## Setting the density of Al4As3P (Amm2) by variation of biaxial strain in the (001) plane

The biaxial strain in the (001) plane giving a density of 3.44 g/cm³ ± 0.01 g/cm³ for Al4As3P (Amm2) is sought. Runs are made with PBEsol in GPAW 26.7.0. The available settings are limited to -2.4, -1.6, -0.8 and 0 %.

The first run is made at 0 %. Result: 3.38 g/cm³.

Because stretching a crystal usually lowers its density, and the value obtained so far is too low, the search was moved to -0.8 %. This run gave 3.41 g/cm³.

The linear estimate is about -1.60 %. Nearest setting: -1.6 %. Result: 3.44 g/cm³.

The result lies within the tolerance of the target, so the search was ended after three runs.